**Finding the right thickness of a film with (001) faces for a chosen band gap in MgO (rock salt)**

The goal is a band gap of 5.001 eV for MgO (rock salt), give or take 0.010 eV. The question is what thickness of a film with (001) faces gets there. We use HSE06 calculations in VASP 6.6.1 to find out. Before these calculations, the structures had been relaxed with PBEsol. Runs were possible at a fixed set of settings only. These were 4.2, 8.4, 12.6 and 16.8 Å.

At 4.2 Å, the calculation gives 4.742 eV. The search began at an extreme setting. The result came out too low. Only settings on one side can raise it, so 8.4 Å is next. The new value is 4.948 eV. We keep going the same way, to 12.6 Å. That gives 5.001 eV. The target is reached, and the search ends after three runs.